# Target minimum direct gap among crystals that contain nickel

Target: minimum direct gap of 1.63 eV (tolerance 0.01 eV). Candidates: 8 crystals that contain nickel. Method: SCAN, GPAW 26.7.0, one candidate per run. Each candidate is listed with its known mean atomic mass.

```json
[
  {"candidate": "HfNiGe (half-Heusler)", "mean atomic mass (u)": 103.3},
  {"candidate": "HfNiSn (half-Heusler)", "mean atomic mass (u)": 118.6},
  {"candidate": "TiNiSi (half-Heusler)", "mean atomic mass (u)": 44.9},
  {"candidate": "YNiSb (half-Heusler)", "mean atomic mass (u)": 89.8},
  {"candidate": "CsKNiF6 (F-43m)", "mean atomic mass (u)": 38.3},
  {"candidate": "HfNiSi (half-Heusler)", "mean atomic mass (u)": 88.4},
  {"candidate": "TiNiGe (half-Heusler)", "mean atomic mass (u)": 59.7},
  {"candidate": "TiNiSn (half-Heusler)", "mean atomic mass (u)": 75.1}
]
```

Earlier results for crystals that contain nickel show that those with a higher mean atomic mass mostly have a smaller minimum direct gap. This guides the choice of candidates.

First calculated: TiNiSn, with a minimum direct gap of 1.42 eV. Since the value is below the target, TiNiGe is chosen for its lower mean atomic mass (59.7 u). Result: 1.63 eV. The crystal sought has been found, after two runs.